Finding the right biaxial strain in the (001) plane for a target strain normal to the plane of Al6PtIr2 (Pmmm)

The question here: at what biaxial strain in the (001) plane does the strain normal to the plane of Al6PtIr2 (Pmmm) reach -0.237 %, within 0.050 %? We answer it with PBEsol calculations in VASP. Calculations can be done at -1, -0.5, +0.5 and +1 % and at no other settings.

At +1 %, the first result is -0.499 %.

So far the result is too low. We know that a crystal that is stretched in a plane usually gets thinner across it. That points us to +0.5 %, and this run gives -0.244 %. This is within the tolerance, and no further runs are needed.